MACE-MPA-0 calculations in MACE 0.3.16 locate the biaxial strain in the (110) plane that gives CaF2 (fluorite) an in-plane stress of −2.000 GPa, within 0.400 GPa. The setup permits calculations at -3, -1.5, +1.5 and +3 % and at no other settings.

At +3 %, the first run yields 3.221 GPa. The current result is too high, and more stretching needs more tensile stress. The search therefore tries −1.5 % next and obtains −1.893 GPa. That meets the target of −2.000 GPa within the tolerance, and the search stops.